We want to find the biaxial strain in the plane normal to [111] at which TiC (rock salt) has a volume per atom of 10.51 Å³, allowing 0.01 Å³ either way. Each run is a calculation with PBE in the unnamed code. Runs are available at -2.5, -2.08, -1.67, -1.25, -0.83, 0, +0.42, +0.83, +1.25, +2.08 and +2.5 % and at no other settings.

We start at 0 % and get 10.17 Å³. It helps to recall that stretching a crystal usually gives it more volume. With the value too low, this points us toward +2.5 %, which gives 10.53 Å³. One result at 0 % is on one side of the target and one at +2.5 % on the other, so we try +1.25 % in between and get 10.35 Å³. The runs at +1.25 % and +2.5 % fall on either side of the target. We therefore try +2.08 %, which lies between them, and get 10.47 Å³. None of the available settings gives a result within the tolerance. The target of 10.51 Å³ falls between the results for +2.08 % and +2.5 %, which are neighbours. The closest is +2.5 %, with 10.53 Å³. Linear interpolation between the two results suggests the target would be met at about +2.36 %.